We go through 11 films with (010) faces that contain oxygen one at a time, computing the electron affinity with PBEsol in GPAW 26.7.0, until one lands within 0.080 eV of 2.741 eV. Earlier calculations supply the band gap of the candidates. They appear in the following table.

| candidate | crystal structure | film | band gap (eV) |
|---|---|---|---|
| Na2ZnGeO4(010) | C222_1 | 7.7 Å | 2.40 |
| Cd2SnO4(010) | Pbam | 14.9 Å | 0.56 |
| AlHO2(010) | Pnma | 5.7 Å | 4.43 |
| Al2O3(010) | Pbcn | 7.2 Å | 2.42 |
| Sn2PbO3(010) | P2_1/m | 5.9 Å | 0.95 |
| Ba2LaSbO6(010) | C2/m | 12.1 Å | 2.19 |
| AlInO3(010) | Cc | 6.1 Å | 2.09 |
| K3S2Cl3O7(010) | – | 8 Å, S at the surface | 3.39 |
| BaSeO3(010) | P2_1/m | 8.5 Å | 3.51 |
| MgZnO2(010) | Pmc2_1 | 11.2 Å | 1.73 |
| Mg2CdO3(010) | Immm | 8.9 Å | 1.83 |

Earlier results for films with (010) faces that contain oxygen show that those with a larger band gap mostly have a smaller electron affinity. This guides the choice of candidates.

Starting candidate MgZnO2(010). Result: 3.484 eV.

Too high. We pick Al2O3(010) with a larger band gap of 2.42 eV and obtain 3.965 eV.

Against expectation, Al2O3(010) takes us further from the target. Clearly the band gap is not the only factor. We carry on. Since the value is too high, we try BaSeO3(010), which has a larger band gap (3.51 eV). Result: 2.468 eV.

Linear estimate: a band gap of about 3.31 eV. Nearest remaining candidate: K3S2Cl3O7(010) (3.39 eV). Result: 2.773 eV.

This crystal is the one the search looks for, so it stops here.